Using MACE with MACE-MPA-0+D3(BJ), we calculate the shear modulus of 9 crystals of space group R3m one at a time, until one reaches 32 GPa within 1 GPa. Earlier calculations provide the volume per atom of every candidate, which we collect here.

| candidate | volume per atom (Å³) |
|---|---|
| AgBiPI | 26.10 |
| InAgPt3O8 | 12.89 |
| AgBiSbI | 31.23 |
| Li2Mg2CO | 10.93 |
| MgZn3CdSe5 | 24.60 |
| Zn2Ga2CdO6 | 12.03 |
| Ga2TeSe | 26.96 |
| MgZn3CdTe5 | 30.78 |
| AgBiAsI | 27.77 |

Earlier results for crystals of space group R3m show that those with a larger volume per atom mostly have a lower shear modulus. We use this to guide the choice of candidates.

Our starting candidate is AgBiSbI. Its shear modulus turns out to be 6 GPa. That lies below the target, so we look for a smaller volume per atom. The choice is AgBiPI, whose volume per atom is 26.10 Å³, and the result is 9 GPa. This is too low, so we turn to a crystal with a smaller volume per atom: InAgPt3O8, whose volume per atom is 12.89 Å³. It gives 30 GPa. From a linear estimate based on the last two runs, the target should lie at a volume per atom near 11.63 Å³. The closest candidate left is Zn2Ga2CdO6, with 12.03 Å³. Its result is 33 GPa. Since this falls within the tolerance, this crystal is the answer, found after four runs.